## Target mean nearest-neighbour distance of BaTiO3 (Amm2) and the corresponding biaxial strain in the (001) plane

A mean nearest-neighbour distance of 2.0561 Å, within 0.0007 Å, was sought for BaTiO3 (Amm2) by varying the biaxial strain in the (001) plane. All runs were performed with PBE in CP2K. No settings other than -2.4, -1.2, 0, +1.2 and +2.4 % can be used in the calculations.

At 0 %, the first calculation yielded 2.0679 Å.

Because stretching a crystal usually moves its atoms apart, a value that is too high indicates on which side the next setting should lie. Accordingly, -1.2 % was tried, with a result of 2.0655 Å.

Continuing in the same direction, a run was made at -2.4 %, which yielded 2.0559 Å.

This lies within the tolerance, and the search was ended after three runs.

Exactly 2.0561 Å would be obtained at about -2.38 %, according to interpolation between the runs.